**The lattice parameter c of ZnCdSe2 (P3m1) as a function of share of Cd replaced by Mg**

The question for ZnCdSe2 (P3m1) is which share of Cd replaced by Mg puts its lattice parameter c at 6.8207 Å, allowing 0.0070 Å either way. We find out with PET-MAD-S 1.6 calculations in UPET 0.3.1. The settings available for the runs were 0, 25, 50, 75 and 100 %, and no others.

We start at 100 %, which gives 6.7341 Å. Because the starting setting was already at the edge of the range, a result that is too low leaves the search with only one direction to move in. Trying 75 % next gives 6.7700 Å. Drawing a straight line through the last two results, we expect the target at about 40 %. The nearest setting we can use is 50 %. It gives 6.8062 Å. That moved in the right direction, though not far enough. The next run is further on, at 0 %, with 6.8771 Å. The runs at 0 % and 50 % lie on either side of the target, so we go to 25 % between them, which gives 6.8418 Å. The settings 25 % and 50 % are neighbours, and the target of 6.8207 Å lies between their results, yet neither result falls within the tolerance. The closer of the two is 50 %, with 6.8062 Å. A straight line between the two results reaches 6.8207 Å at about 40 %.